Exercise: setting the in-plane stress of AlN (zinc blende) by changing the biaxial strain in the (110) plane

In this exercise, we look for the biaxial strain in the (110) plane at which AlN (zinc blende) has an in-plane stress of 4.78 GPa, to within 0.70 GPa. The calculations use PBE in VASP. You can only run the calculation at the following settings: -1.6, -0.8, +0.8 and +1.6 %.

The first run, at +0.8 %, gives 3.50 GPa. We move to +1.6 %, since the value so far is too low and more stretching needs more tensile stress. This run gives 6.86 GPa. None of the available settings works. The results for the neighbouring settings +0.8 % and +1.6 % lie on either side of 4.78 GPa, each outside the tolerance. The best we can offer is +0.8 %, at 3.50 GPa. A straight line between the two results gives about +1.10 % for the target.